Which share of In replaced by Al gives ScInN2 (C2/m) a volume per atom of 10.70 Å³, within 0.10 Å³? Calculations with MACE-MPA-0 in MACE 0.3.16 settle this. We pick the answer from 0, 33.3, 66.7 and 100 %, because those are the only settings we can run.

At 0 %, the first calculation yields 12.19 Å³.

We begin at the edge of the range and get a value that is too high. This leaves one direction open, so we continue with 33.3 % and obtain 11.44 Å³.

A straight line through the last two points meets the target at roughly 66 %. At 66.7 %, the nearest setting, we get 10.73 Å³.

That is within the tolerance, so no further runs are needed.

The following table collects the runs described above in the order in which they were carried out.

```
share replaced (%)  volume per atom (Å³)
0                                  12.19
33.3                               11.44
66.7                               10.73
```